## How the biaxial strain in the (001) plane can bring FeCo (Pmm2) to a wanted density

Using VASP with PBEsol, runs at several settings were made to find the biaxial strain in the (001) plane at which the density of FeCo (Pmm2) is 8.87 g/cm³, within 0.02 g/cm³. Only the settings -3, -2, -1 and 0 % were available for the runs.

The first run, at 0 %, gives 8.76 g/cm³. Physics gives a clear hint here: stretching a crystal usually lowers its density. With the value too low, the next setting to try was -2 %, and it produced 9.00 g/cm³. From a linear estimate based on the last two runs, the target should be reached at about -0.9 %. Running at the nearest available setting, -1 %, gives 8.88 g/cm³. As this falls within the allowed deviation from 8.87 g/cm³, the search stopped here, having taken three runs in total.